**Finding the pressure that gives RbPbI2Br (P4/mmm) a desired band gap**

At which pressure does the band gap of RbPbI2Br (P4/mmm) come to 1.13 eV, within a tolerance of 0.03 eV? To answer this, a series of PBE calculations was run in VASP. Calculations are available only at 0, 1, 2 and 3 GPa, so the answer can be given only in terms of these settings.

The first setting tried is 0 GPa, which gives 1.49 eV. The opening run used a setting at the limit of the range, and its value turned out to be too high. This left only one side of the range open, so the search moved on to 2 GPa, where the value was 1.14 eV. Since this agrees with the target of 1.13 eV within the tolerance, no further runs are needed.